Calculations at the MACE-MPA-0 level in MACE 0.3.16 are used here to find, one by one, which of 12 crystals of space group Amm2 has a shear modulus of 84.0 GPa, within 5.0 GPa. Each candidate's volume per atom, taken from earlier calculations, appears in the following table.

| candidate | volume per atom (Å³) |
|---|---|
| ScTiPt2 | 17.25 |
| Co5IrW2 | 12.20 |
| FeNiB | 8.97 |
| TaW2CN2 | 10.30 |
| ZnCu5O6 | 11.23 |
| Th2Al5Pt | 20.90 |
| TaCrH | 10.58 |
| TiVSi4 | 13.49 |
| BaSiO3 | 13.95 |
| GaIn3SbP3 | 27.25 |
| TaW2N3 | 10.18 |
| K2TaBiO6 | 14.50 |

Guiding the choice is a rule from earlier results for crystals of space group Amm2: as volume per atom rises, shear modulus mostly falls.

Starting with BaSiO3, the calculation gives 50.0 GPa. Too low. Next is TaCrH, whose volume per atom of 10.58 Å³ is smaller, with a result of 81.5 GPa. Being within the tolerance, this crystal concludes the search.